Using MACE-MPA-0 in MACE, we calculate the minimum optical phonon frequency of 8 crystals of space group Pnnm one after another until one reaches 71.86 cm⁻¹ within 3.00 cm⁻¹. For every candidate, the mean atomic mass is already known and appears in the following table.

| candidate | mean atomic mass (u) |
|---|---|
| MgNb2S4 | 48.34 |
| RuSb2 | 114.86 |
| CuAuSn2 | 124.48 |
| RuAs2 | 83.64 |
| FeP2 | 39.26 |
| OsAs2 | 113.36 |
| FeTe2 | 103.68 |
| CuPtSn2 | 124.01 |

Among crystals of space group Pnnm, a higher mean atomic mass mostly goes with a lower minimum optical phonon frequency in earlier results. We use this trend to choose the next candidate. We start with FeTe2, whose minimum optical phonon frequency comes out at 91.07 cm⁻¹. The value exceeds the target, and we choose RuSb2, whose mean atomic mass is higher at 114.86 u. It gives 89.27 cm⁻¹. This is too high, so we turn to a crystal with a higher mean atomic mass: CuAuSn2, with 124.48 u, gives 25.05 cm⁻¹. To bring the value up, we select CuPtSn2, whose mean atomic mass of 124.01 u is lower, and obtain 43.62 cm⁻¹. Search terminated without result. From the results so far and the search rule, the sought crystal should have a mean atomic mass between 114.86 u and 124.01 u. None of the untried candidates falls in this interval. Closest value obtained: 89.27 cm⁻¹, for RuSb2.